The task is to find the strain along [0001] under uniaxial stress that gives GeTe (R3m) a density of 5.84 g/cm³, to within 0.01 g/cm³. The density is calculated with r2SCAN in the unnamed code. The settings open to calculation are 0, +1.2, +2.4 and +3.6 %.

Starting at +1.2 %, we obtain 5.88 g/cm³. The value so far is too high. It is known that stretching a crystal usually lowers its density. The next setting is therefore +2.4 %, on the side this points to. It gives 5.84 g/cm³. At +2.4 %, the value of 5.84 g/cm³ lies within the tolerance. The search ends after two runs.